The task is to pick from 10 crystals that contain hafnium one whose bulk modulus is 224.84 GPa, to within 7.00 GPa. I run PBEsol calculations in VASP for one candidate after another. From earlier calculations, the candidates have the following volumes per atom.

```
candidate         volume per atom (Å³)
La2HfPbO6 (R-3)                  15.89
HfSiO4 (F-43m)                   22.98
ZrHfS4 (I-4m2)                   22.74
HfTeS (F-43m)                    26.66
YHfN2 (R-3m)                     12.57
Zr3HfO8 (C222)                   14.11
Sr2HfSnO6 (P4/m)                 13.39
HfTaC2 (P4/mmm)                  11.51
HfSiGe4N8 (R3m)                  10.26
Hf3GeO8 (Immm)                   11.62
```

I choose using a trend from earlier results for crystals that contain hafnium: where the volume per atom is larger, the bulk modulus is mostly lower.

The first candidate is HfSiGe4N8. Its bulk modulus is 234.03 GPa. The value is too high, so the next candidate is Hf3GeO8, with a larger volume per atom of 11.62 Å³. It yields 223.56 GPa. This is the crystal I was looking for, found after two runs.